## Share of Mo replaced by Ta needed for a given lattice parameter c in Pt3IrMo4 (Pmm2)

Which share of Mo replaced by Ta gives Pt3IrMo4 (Pmm2) a lattice parameter c of 9.740 Å, within 0.001 Å? Runs with LDA in VASP 6.6.1 settle it. Runs are possible only at the following settings: 0, 6.25, 12.5 and 25 %.

At 12.5 % the result is 9.744 Å. The value is above the target. With one run the direction is unknown, so a second run follows at 25 %. It gives 9.761 Å. Moving the other way, to 6.25 %, gives 9.741 Å, after the last step led away from the target. 6.25 % gives 9.741 Å. That meets the target, after three runs.

The table gives every run from this text in the order it was made.

| share replaced (%) | c (Å) |
|---|---|
| 12.5 | 9.744 |
| 25 | 9.761 |
| 6.25 | 9.741 |